I am looking for a crystal among 9 crystals that contain yttrium whose longitudinal speed of sound is 3.8 km/s, within 0.2 km/s. Each candidate is calculated in turn with PET-OMAD-S in UPET.

The following table shows the mean nearest-neighbour distance of the candidates, as obtained in earlier calculations.

| candidate | mean nearest-neighbour distance (Å) |
|---|---|
| YSc2N3 (I4/mmm) | 2.211 |
| Y3ZnTl2 (P-3m1) | 3.126 |
| YSc2AlN4 (Cmme) | 2.198 |
| YZrN2 (R-3m) | 2.314 |
| YGaIn2N4 (I4/mmm) | 2.162 |
| YNbV5Sn6 (Cmm2) | 2.782 |
| YOF (R-3m) | 2.304 |
| YTi2S4I (P4/mmm) | 2.446 |
| Ca2YPC (P4/mmm) | 2.579 |

Earlier results for crystals that contain yttrium show that those with a larger mean nearest-neighbour distance mostly have a lower longitudinal speed of sound. This guides the choice of the next candidate.

The calculation for Ca2YPC, the first candidate, gives 6.5 km/s.

Above target. The next choice is Y3ZnTl2, with a larger mean nearest-neighbour distance of 3.126 Å, giving 3.3 km/s.

Since the value is too low, a smaller mean nearest-neighbour distance is needed. YNbV5Sn6 has 2.782 Å and gives 5.4 km/s.

Summary after three runs: the search found no crystal. With 3.8 km/s as the target, the search rule and the results in hand place the wanted mean nearest-neighbour distance between 2.782 Å and 3.126 Å, and no remaining candidate has a value there. The closest result was 3.3 km/s, for Y3ZnTl2.